Exercise: which of 11 crystals of two elements has a band gap of 1.37 eV, within 0.20 eV? The band gap is calculated one candidate at a time with PBE0 in VASP 6.6.1. Before the calculations, each structure was relaxed using r2SCAN.

Each candidate's mean atomic mass, known in advance, is given below.

\begin{tabular}{lr}
\hline
candidate & mean atomic mass (u) \\
\hline
Al2O3 (Pbcn) & 20.39 \\
SiGe (zinc blende) & 50.36 \\
YN (rock salt) & 51.46 \\
ZrO2 (P4\_2/nmc) & 41.07 \\
In2O3 (Pbcn) & 55.53 \\
ZrO2 (Pca2\_1) & 41.07 \\
Ga2Se3 (Imm2) & 75.27 \\
Ga2O3 (Pbcn) & 37.49 \\
SiC (wurtzite) & 20.05 \\
PbSe2 (Pbcn) & 121.71 \\
MgSe (NiAs type) & 51.64 \\
\hline
\end{tabular}

Earlier results for crystals of two elements show that those with a higher mean atomic mass mostly have a smaller band gap. This guides the choice of the next candidate. Start with Al2O3. The result is 8.30 eV. The result exceeds the target. We therefore choose PbSe2, whose mean atomic mass is higher (121.71 u), and obtain 1.28 eV. The search therefore ends with this crystal.